# Selecting from iodine-doped crystals by substitution energy

The aim is to find, among 13 iodine-doped crystals, one with a substitution energy of 0.181 eV, within 0.040 eV. Candidates are calculated one after another with PBE+D3(BJ) in VASP 6.6.1.

Previous calculations provide the distance to the site's neighbours for all candidates:

```json
[
  {"candidate": "TaMoSe2S2", "crystal structure": "P3m1", "defect": "I-doped, cell of 24 atoms", "mean distance to neighbours (Å)": 2.81},
  {"candidate": "WMo3Te4Se4", "crystal structure": "P3m1", "defect": "I-doped, cell of 36 atoms", "mean distance to neighbours (Å)": 2.74},
  {"candidate": "PtSnS4", "crystal structure": "P-3m1", "defect": "I-doped, cell of 24 atoms", "mean distance to neighbours (Å)": 2.72},
  {"candidate": "Sb2As2Te3Se3", "crystal structure": "R3m", "defect": "I-doped, cell of 30 atoms", "mean distance to neighbours (Å)": 3.12},
  {"candidate": "Sb2Se3", "crystal structure": "Pnma", "defect": "I-doped, cell of 40 atoms", "mean distance to neighbours (Å)": 3.05},
  {"candidate": "Sn2SeS3", "crystal structure": "P3m1", "defect": "I-doped, cell of 24 atoms", "mean distance to neighbours (Å)": 3.03},
  {"candidate": "PtSn3Se2S6", "crystal structure": "Cm", "defect": "I-doped, cell of 24 atoms", "mean distance to neighbours (Å)": 2.95},
  {"candidate": "NbSn3Se2S6", "crystal structure": "P-3m1", "defect": "I-doped, cell of 36 atoms", "mean distance to neighbours (Å)": 3.04},
  {"candidate": "ZrSnSe4", "crystal structure": "P2/m", "defect": "I-doped, cell of 24 atoms", "mean distance to neighbours (Å)": 3.04},
  {"candidate": "Pt2Te2SeS", "crystal structure": "P3m1", "defect": "I-doped, cell of 24 atoms", "mean distance to neighbours (Å)": 2.76},
  {"candidate": "Bi3Sb3Te5Se4", "crystal structure": "Cm", "defect": "I-doped, cell of 30 atoms", "mean distance to neighbours (Å)": 3.31},
  {"candidate": "MoSe2", "crystal structure": "P6_3/mmc", "defect": "I-doped, cell of 24 atoms", "mean distance to neighbours (Å)": 2.75},
  {"candidate": "ZrSnS4", "crystal structure": "P3m1", "defect": "I-doped, cell of 36 atoms", "mean distance to neighbours (Å)": 3.01}
]
```

Earlier results for iodine-doped crystals show that those with a larger distance to the site's neighbours mostly have a lower substitution energy. This guides the choice of the next candidate.

For a start, I-doped WMo3Te4Se4 is taken. Its substitution energy is 0.660 eV.

That is too high, so the next candidate has a larger distance to the site's neighbours: I-doped ZrSnS4, with 3.01 Å. It gives 0.465 eV.

The result is above the target. A crystal with a larger distance to the site's neighbours is next, I-doped Sb2As2Te3Se3 at 3.12 Å, and it gives 0.341 eV.

A straight line through the last two results puts the target at a distance to the site's neighbours of about 3.26 Å. Of the remaining candidates, I-doped Bi3Sb3Te5Se4 comes nearest, with 3.31 Å, and gives 0.131 eV.

The search ends without a match. Based on the results so far and the rule that guided the search, the wanted crystal should have a distance to the site's neighbours between 3.12 Å and 3.31 Å. None of the untried candidates falls in that range. The closest result was that of I-doped Bi3Sb3Te5Se4, at 0.131 eV.